Candidates come from a set of 11 crystals that contain gallium, and PBE+D3 calculations in GPAW give the band gap of each in turn until one reaches 1.516 eV, within 0.040 eV. All calculations use structures relaxed beforehand with PBE+D3(BJ). The mean atomic mass of each candidate is already known and appears in the table below.

```
candidate             mean atomic mass (u)
GaS (P6_3/mmc)                        50.9
Ga2Te3 (R-3m)                        104.4
Ga6In6Te2Se9S (P31m)                  87.7
Ga2TeSe (Cm)                          86.5
GaInSeS (P-6m2)                       73.9
GaBiTeSe2 (R3m)                      112.8
GaSbTeSe2 (R3m)                       95.4
GaInSe2 (Pm)                          85.6
Ga6Se5S (Cm)                          70.4
Ga3InSe4 (P3m1)                       80.0
Ga3InTe4 (P3m1)                      104.3
```

Earlier results for crystals that contain gallium show that those with a higher mean atomic mass mostly have a smaller band gap. This guides the choice of the next candidate.

First, we calculate GaBiTeSe2 and obtain 0.000 eV.

Since the value is too low, the next choice is GaS, with a lower mean atomic mass of 50.9 u. The calculation returns 1.536 eV.

This meets the target of 1.516 eV, and the search stops after two runs.